The question here is which of 12 crystals that contain sulfur has a minimum direct gap of 1.849 eV, within 0.200 eV. The minimum direct gap was calculated with DD-RSH-CAM in VASP, for one candidate at a time. We did not relax the structures again. They had already been relaxed with r2SCAN+D3(BJ).

We list below the mean atomic mass of all candidates, which is known beforehand.

| candidate | structure | mean atomic mass (u) |
|---|---|---|
| PH2C8SF3 | P-1 | 14.54 |
| H5C9SClO | P-1 | 11.57 |
| H4CSN2 | Pnma | 9.51 |
| HfS2 | CdI2 type | 80.87 |
| Ga2SeS | R3m | 62.62 |
| WTeS | R3m | 114.50 |
| CS2 | R-3c | 25.38 |
| H2C5S2BrN2 | P2_1/c | 19.51 |
| Al2SeS | R3m | 41.25 |
| CS2 | Pnma | 25.38 |
| CS2 | Pbcn | 25.38 |
| In2SeS | R3m | 85.17 |

Earlier results for crystals that contain sulfur show that those with a higher mean atomic mass mostly have a smaller minimum direct gap. We use this to guide the choice of candidates.

1. A first calculation for PH2C8SF3 gives 3.257 eV.
2. The value lies above the target. A crystal with a higher mean atomic mass is therefore next: Al2SeS, whose mean atomic mass is 41.25 u. It gives 3.550 eV.
3. With Al2SeS, the result went the wrong way, which means the mean atomic mass is not all that counts. We nevertheless continue the search. Since the result is too high, we moved to a higher mean atomic mass and calculated HfS2 (80.87 u), obtaining 2.803 eV.
4. Too high a value calls for a higher mean atomic mass. The next candidate is WTeS, at 114.50 u, and it gives 1.941 eV.

That matches the target of 1.849 eV, so this is the crystal sought, found after four runs.